Among 11 hafnium vacancies, we look for one whose defect formation energy is 2.99 eV, to within 0.50 eV. Each candidate is calculated in turn with PBE, using GPAW. We begin from the outward shift of the neighbours of the candidates, available from earlier calculations and listed below.

```
candidate,crystal structure,defect,mean outward shift of neighbours (Å)
Hf3Ge2,P4/mbm,"Hf vacancy (6-fold site), cell of 29 atoms",-0.1
Hf5Ga3,P6_3/mcm,"Hf vacancy (15-fold site), cell of 31 atoms",0.0
HfMoC,Pnma,"Hf vacancy, cell of 23 atoms",0.0
Hf2S,P6_3/mmc,"Hf vacancy, cell of 23 atoms",0.0
ZrHf3O8,I-42m,"Hf vacancy (site 1 of 2), cell of 23 atoms",0.1
Hf3TiC4,R-3m,"Hf vacancy (site 1 of 2), cell of 31 atoms",0.1
HfNbC2,Pmmn,"Hf vacancy, cell of 31 atoms",0.1
HfB2,P6/mmm,"Hf vacancy, cell of 23 atoms",0.0
HfTiO4,P2_1/m,"Hf vacancy, cell of 23 atoms",0.3
HfFe2,cubic Laves,"Hf vacancy, cell of 23 atoms",0.0
ZrHf3C4,R-3m,"Hf vacancy (site 1 of 2), cell of 31 atoms",0.1
```

For hafnium vacancies, previous results indicate that the outward shift of the neighbours and the defect formation energy tend to rise together, those with a larger outward shift of the neighbours mostly having a higher defect formation energy. We use this to pick candidates.

The first candidate is the Hf vacancy in HfTiO4, whose defect formation energy comes out as 15.48 eV.

The result lies above the target. We therefore turn to a crystal with a smaller outward shift of the neighbours, namely the Hf vacancy in ZrHf3O8 (0.1 Å), and obtain 15.94 eV.

Against expectation, the Hf vacancy in ZrHf3O8 ends up further from the target. The outward shift of the neighbours is a guide, not a law, and the search continues. To bring the value down, we move to a smaller outward shift of the neighbours and take the Hf vacancy in Hf3Ge2, at -0.1 Å. The calculation gives 3.08 eV.

Its result lies within the tolerance of the target, so this is the crystal sought, found after three runs.